Determination of the strain along [110] under uniaxial stress at which MgSc (CsCl type) attains a prescribed uniaxial stress

The aim is to find the strain along [110] under uniaxial stress that brings the uniaxial stress of MgSc (CsCl type) to −0.622 GPa, within 0.200 GPa. This is done by a sequence of calculations with r2SCAN in VASP. The settings open to calculation are restricted to -2, -1, +1 and +2 %.

The starting point is +2 %, for which 1.571 GPa is found. The value obtained so far is too high. Since more stretching needs more tensile stress, the next run is made at +1 %, which gives 0.750 GPa. A linear estimate from the last two runs places the target at about −0.7 %. The run is therefore made at −1 %, the nearest available setting, and yields −0.716 GPa. The tolerance is thereby met, and no further runs are needed.